Which of 13 crystals that contain germanium attains a maximum zone-centre phonon frequency without LO shift of 721.69 cm⁻¹, within a tolerance of 20.00 cm⁻¹? Candidates are calculated in turn, at the SevenNet-l3i5 level in SevenNet.

The volume per atom of every candidate is already known from previous calculations. The values are as follows.

```
candidate,volume per atom (Å³)
RbNaGeF6 (P3m1),17.0
TiPd4Ge (P-6m2),15.4
Mg2GeSnO6 (C2/m),10.4
Ti2GeO6 (C2),18.4
Si5Ge6Sn (Cm),23.0
Sr2TiGeO6 (P-3m1),13.6
Ge6TeSe2S3 (P4/mmm),22.4
CoNiSiGe (Pmc2_1),12.7
Cd6SiGeO2 (Imm2),19.1
SiGeSn2O8 (C2/m),10.7
Ge2OF5 (C2/m),12.0
ZrCo6Si3Ge3 (P-6m2),12.6
Pd2SiGe (Pmn2_1),15.9
```

Earlier results for crystals that contain germanium show that those with a larger volume per atom mostly have a lower maximum zone-centre phonon frequency without LO shift, and this guides the choice of candidate.

Starting with TiPd4Ge, one obtains a maximum zone-centre phonon frequency without LO shift of 219.77 cm⁻¹. The value lies below the target, and SiGeSn2O8, whose volume per atom of 10.7 Å³ is smaller, is tried next. The result is 772.51 cm⁻¹. Being too high, the result points towards a larger volume per atom. The choice falls on Ge2OF5 (12.0 Å³), which gives 733.38 cm⁻¹. As the value lies within the tolerance of the target, this crystal is the one sought, found after three runs.